### Tuning the minimum direct gap of In2SiGeO7 (Cm) by biaxial strain in the (100) plane

We want the biaxial strain in the (100) plane that brings the minimum direct gap of In2SiGeO7 (Cm) to 4.052 eV, give or take 0.010 eV. Calculations with HSE06@PBE, run in GPAW, are used to find it. Before these calculations, all structures were relaxed with PBE. Only -1.5, -0.75, 0, +0.75 and +1.5 % are on offer as run settings.

We begin at 0 %, which gives 3.957 eV. The value is below the target. With only one point the direction is unknown, so we try -1.5 %, which gives 4.057 eV. Inside the tolerance, so no further runs are needed. Two runs in all. An interpolation between the runs suggests that 4.052 eV itself would come at roughly -1.425 %.